Target: an ionisation energy of 5.56 eV, within 0.02 eV. Candidates: 14 films with (010) faces that contain phosphorus. Each is calculated in turn with PBE in VASP.

The table lists the band gap of each candidate, taken from earlier calculations.

| candidate | crystal structure | film | band gap (eV) |
|---|---|---|---|
| Ga6As5P(010) | Cm | 6.1 Å | 0.386 |
| ZnSnAsP(010) | Cc | 4.1 Å | 0.989 |
| AlIn2SbP2(010) | Imm2 | 4.3 Å | 0.865 |
| Ga3SbAsP(010) | Cm | 6.2 Å | 0.286 |
| AlIn3P4(010) | Cm | 8.3 Å | 1.469 |
| Al4InAs2P3(010) | Cm | 6.0 Å | 0.497 |
| Ga4As3P(010) | Cm | 10.1 Å | 0.883 |
| Al3BP4(010) | Cm | 5.6 Å | 0.746 |
| Al4AsP3(010) | Cm | 3.9 Å | 2.188 |
| P2Te3(010) | Pnma | 3.8 Å | 1.232 |
| Al2Ga2InAs2P3(010) | Cm | 4.0 Å | 1.894 |
| Ga3As2P(010) | Imm2 | 12.0 Å | 1.048 |
| AlTlAsP(010) | Pm | 10.4 Å | 0.868 |
| Al2GaInP4(010) | Cm | 7.9 Å | 1.445 |

Earlier results for films with (010) faces that contain phosphorus show that those with a larger band gap mostly have a higher ionisation energy. This guides the choice of candidate.

1. First: Al3BP4(010). Result: 5.52 eV.
2. That is too low, so the next candidate has a larger band gap: AlTlAsP(010), at 0.868 eV. It gives 5.17 eV.
3. AlTlAsP(010) goes against the rule of thumb: its result lies further from the target. The band gap alone does not decide. The search goes on. Since the value is too low, AlIn3P4(010) is tried next for its larger band gap of 1.469 eV. It gives 5.38 eV.
4. Linear estimate: a band gap of about 1.984 eV. Nearest remaining candidate: Al2Ga2InAs2P3(010), at 1.894 eV. Result: 5.56 eV.

This is the crystal that was looked for, so the search ends.